Screening crystals that contain tungsten by longitudinal speed of sound

Among 14 crystals that contain tungsten, we look for one with a longitudinal speed of sound of 5.94 km/s, within 0.08 km/s. The longitudinal speed of sound is calculated for one candidate at a time with PET-MAD-S 1.6 in UPET 0.3.1. Here is the volume per atom for each candidate, as found in earlier calculations.

```
candidate  structure  volume per atom (Å³)
ZrWMo4N6        P3m1                  10.4
Zr4WSi5         R-3m                  18.6
Ti2WSi6         C2/m                  13.7
WMoC          Pca2_1                  12.4
NbW2CN2           Pm                  11.2
Ta2WMo3         Amm2                  16.4
TaNbWC3         I4mm                  10.9
Ta3WC2          P3m1                  13.4
NbWMoSi6        Fmm2                  13.7
W3MoSi8         Immm                  13.3
RhW           P4/mmm                  14.6
AlWCN           P3m1                  11.7
AlWMo2          Imm2                  15.5
Al4CuW        I4/mmm                  17.6
```

For crystals that contain tungsten, earlier results suggest a useful rule: where the volume per atom is larger, the longitudinal speed of sound is mostly lower. This helps decide which candidate to try. Starting with Zr4WSi5, we find a longitudinal speed of sound of 5.39 km/s. To bring the value up toward the target, we take Ta2WMo3, with a smaller volume per atom of 16.4 Å³. Its result is 4.62 km/s. The rule of thumb does not hold for Ta2WMo3, whose result moved away from the target. Other things besides the volume per atom matter, so the search continues. Since the value falls short, the search moves to WMoC, whose volume per atom of 12.4 Å³ is smaller. It gives 5.86 km/s. That result lies within the tolerance, which makes this crystal the one being sought. The search ends after three runs.